Which of 15 crystals that contain silicon has a minimum direct gap of 3.284 eV, to within 0.100 eV? Calculations with r2SCAN in GPAW, one candidate at a time, answer this.

The table below lists the mean nearest-neighbour distance for each candidate, taken from earlier calculations.

```
candidate              mean nearest-neighbour distance (Å)
HfSiO4 (P-4m2)                                      1.8674
CdSiAs2 (I-42d)                                     2.4378
Ca3SiO (Pm-3m)                                      2.5481
Si2N2O (Cmc2_1)                                     1.6703
LiAlSi (half-Heusler)                               2.5661
Zr3SiO8 (Immm)                                      1.9170
Si2GeSn (Pmm2)                                      2.4563
ZnSiSbAs (I2_12_12_1)                               2.4651
SiGe5 (P-3m1)                                       2.4309
SiO2 (fluorite)                                     1.9681
Ca6SiSnO2 (P4/mmm)                                  2.5783
CdMoSiO6 (P312)                                     1.8620
SiGe3O8 (R-3)                                       1.8471
LiGaSi (half-Heusler)                               2.5495
Li2ZnSiS4 (I-4)                                     2.2391
```

The choice is guided by earlier results for crystals that contain silicon, in which candidates with a larger mean nearest-neighbour distance mostly have a smaller minimum direct gap.

1. Starting with Si2GeSn, the result is 0.556 eV.
2. The result is too low. Choosing a smaller mean nearest-neighbour distance, we take HfSiO4, whose mean nearest-neighbour distance is 1.8674 Å, and get 3.340 eV.

This crystal is the one sought, which ends the search after two runs.